The task is to pick out, among 15 crystals that contain aluminium, one with a bulk modulus of 96.34 GPa, within 6.00 GPa. Each candidate is calculated in turn with PBEsol in VASP 6.6.1.

For every candidate, the formation energy is known from previous calculations, as the following table shows.

<table>
<tr><th>candidate</th><th>structure</th><th>formation energy (eV/atom)</th></tr>
<tr><td>YbAl2Sb2</td><td>P-3m1</td><td>−0.32</td></tr>
<tr><td>Al4AsPN2</td><td>P-42m</td><td>−0.68</td></tr>
<tr><td>AlFe2W</td><td>Heusler</td><td>−0.25</td></tr>
<tr><td>Al5Ni4Pt</td><td>P4/mmm</td><td>−0.73</td></tr>
<tr><td>NbAl6W</td><td>Cmmm</td><td>−0.27</td></tr>
<tr><td>Al3As2N</td><td>I-4m2</td><td>−0.50</td></tr>
<tr><td>Al3GaSb2As2</td><td>Pm</td><td>−0.23</td></tr>
<tr><td>Al2GaSb2N</td><td>Cm</td><td>−0.22</td></tr>
<tr><td>Al3Ni2Rh</td><td>P-3m1</td><td>−0.78</td></tr>
<tr><td>AlB3As4</td><td>P-43m</td><td>0.08</td></tr>
<tr><td>HfAlNi2</td><td>Heusler</td><td>−0.66</td></tr>
<tr><td>Al3Ni2Ru</td><td>P4/mmm</td><td>−0.68</td></tr>
<tr><td>Al3Sn</td><td>Cmmm</td><td>0.14</td></tr>
<tr><td>Al2TeC</td><td>R3m</td><td>0.07</td></tr>
<tr><td>Sc2AlN3</td><td>Immm</td><td>−1.76</td></tr>
</table>

Past results for crystals that contain aluminium suggest that a higher formation energy mostly comes with a lower bulk modulus. The search leans on that tendency when picking candidates.

The first candidate is Al2TeC, and its bulk modulus comes out at 66.46 GPa. That is too low, so the next candidate should have a lower formation energy: Al2GaSb2N, with −0.22 eV/atom. It gives 73.67 GPa. The value lies below the target. A lower formation energy is needed, and YbAl2Sb2, with −0.32 eV/atom, gives 52.87 GPa. The result for YbAl2Sb2 does not follow the rule of thumb and ends up further from the target. Clearly the formation energy is not everything, and the search proceeds. Being too low, the result points towards a lower formation energy, so HfAlNi2 is tried next. Its formation energy is −0.66 eV/atom, and it yields 174.80 GPa. On a linear estimate from the last two results, the target lies at a formation energy near −0.44 eV/atom. Al3As2N, with −0.50 eV/atom, is the closest of the remaining crystals and gives 94.98 GPa. This result is close enough to the target of 96.34 GPa, which makes this crystal the one sought.